At what strain along [100] under uniaxial stress does GaIn3Pt2 (P-4m2) reach a transverse strain of 0.7 %, to within 0.1 %? Calculations with PBE in VASP 6.6.1 can settle this. The choice is limited to -2, -1, +1 and +2 %, so any answer has to be one of those.

At -1 % the result is 0.4 %.

The value so far is too low. Since a crystal that is stretched in one direction usually shrinks across it, the next setting to try is -2 %, and that gives 0.7 %. That meets the target within the tolerance, and the search ends here.